Matching a wanted effective hole mass within a set of crystals of space group Pm

The target is an effective hole mass of 1.837 mₑ, within 0.070 mₑ, and the candidates are 14 crystals of space group Pm. Calculations with PBEsol in VASP are run for one of them at a time.

The following table lists the minimum direct gap for each candidate, taken from earlier calculations.

| candidate | minimum direct gap (eV) |
|---|---|
| Mg3HgSeS3 | 1.311 |
| Ga7BN8 | 2.205 |
| TaSbO5 | 1.982 |
| Zn4Te2SeS | 0.340 |
| Y2AlBN4 | 0.551 |
| Al3Ga2InP6 | 1.401 |
| InAlN2 | 1.801 |
| Al6Sb2AsP3 | 0.579 |
| Zr2SiGeO8 | 2.318 |
| Al4Ga4SbAs7 | 0.352 |
| ZnGa6SiN8 | 1.638 |
| Al2In2AsP3 | 1.017 |
| Al3In2B3N8 | 1.878 |
| Al6SbAsP4 | 0.539 |

Earlier results for crystals of space group Pm show that those with a larger minimum direct gap mostly have a larger effective hole mass, and this guides the choice.

For Al3In2B3N8, the first candidate, the effective hole mass is 0.598 mₑ.

The result falls short of the target. Next comes Ga7BN8, with a larger minimum direct gap of 2.205 eV, and it gives 0.512 mₑ.

Ga7BN8 did not behave as the rule of thumb predicts, since its result moved away from the target. So the minimum direct gap is not everything, and we continue. Since the value is too low, we pick a candidate with a larger minimum direct gap. That is Zr2SiGeO8, at 2.318 eV, which yields 1.852 mₑ.

That matches the target of 1.837 mₑ, so this crystal is the one sought.